This section looks for a crystal among 12 films that contain cadmium whose ionisation energy is 5.511 eV, within 0.050 eV. Candidates are calculated one after another with r2SCAN in the unnamed plane-wave code. Listed below is the band gap of the candidates, as found in earlier calculations.

```
candidate             crystal structure    film  band gap (eV)
Zn3Cd3TeSe3S2(10-10)               P31m  18.9 Å           1.83
Mg2CdSe3(010)                        Cc   6.3 Å           2.75
CdGeAsP(11-20)                      R3m  10.2 Å           0.23
Cd4HgTe4Se(100)                    Imm2   4.5 Å           2.14
CdCN2(11-20)                       R-3m   5.3 Å           2.52
CdSiN2(010)                      Pna2_1  16.7 Å           1.85
Be4CdSe2S3(11-20)                   R3m   3.6 Å           3.63
Mg2CdSeS2(100)                   Cmc2_1   6.2 Å           3.23
CdSe(110)                   zinc blende   6.6 Å           1.87
ZnCdTe2(11-20)                     P3m1   8.8 Å           2.25
InCdAgSe3(010)                       Cm   4.3 Å           1.78
MgCdS2(11-20)                      P3m1   6.1 Å           3.05
```

The choice of candidates follows a pattern seen in earlier results for films that contain cadmium: a larger band gap mostly comes with a higher ionisation energy.

1. The first candidate is Be4CdSe2S3(11-20), and its ionisation energy comes out as 6.614 eV.
2. With the result too high, Zn3Cd3TeSe3S2(10-10) follows, having a smaller band gap of 1.83 eV. It gives 5.843 eV.
3. That is too high, so a crystal with a smaller band gap comes next: InCdAgSe3(010), with 1.78 eV. It gives 5.659 eV.
4. Too high. The search turns to CdGeAsP(11-20), whose band gap of 0.23 eV is smaller, and finds 4.984 eV.

No crystal was found. The search rule, together with the values computed so far, places the wanted band gap between 0.23 eV and 1.78 eV. None of the candidates not yet computed lies in this window. For reference, the nearest result was that of InCdAgSe3(010): 5.659 eV.